The ionisation energy of films that contain sulfur and the search for a target value

The aim is to find which of 11 films that contain sulfur has an ionisation energy of 4.785 eV, within 0.060 eV. The ionisation energy is calculated for one candidate at a time, with HSEsol in VASP. The structures were not relaxed at the level used here. They were relaxed beforehand with PBE.

For each candidate, the band gap is available from earlier calculations. The table that follows gives these values.

| candidate | crystal structure | film | band gap (eV) |
|---|---|---|---|
| Sn2PbS3(10-10) | P-3m1 | 14.5 Å | 1.166 |
| CaMgS2(10-10) | R-3m | 5.6 Å | 2.991 |
| Hg2SeS(11-20) | P3m1 | 8.7 Å | 1.565 |
| Al2CS(11-20) | R3m | 3.5 Å | 2.691 |
| CdHgSeS(11-20) | P3m1 | 4.3 Å | 2.657 |
| SnPb4SeS4(100) | I4mm | 6.4 Å | 0.835 |
| AuPS4(100) | I-4 | 9.8 Å | 1.378 |
| Li2ScBiS4(010) | C2/m | 9.5 Å | 1.812 |
| Mg2SeS(11-20) | P3m1 | 10.3 Å | 3.820 |
| Li4SiGeS6(010) | Cm | 17.7 Å | 3.411 |
| GaCuS2(110) | I-42d | 7.6 Å | 2.494 |

Earlier results for films that contain sulfur show that those with a larger band gap mostly have a higher ionisation energy. This guides the choice of candidates.

1. The first candidate, AuPS4(100), gives 6.593 eV.
2. Since the result lies above the target, a crystal with a smaller band gap is taken next: SnPb4SeS4(100), at 0.835 eV, which gives 4.813 eV.

This value is within the tolerance. The search thus ends after two runs with this crystal.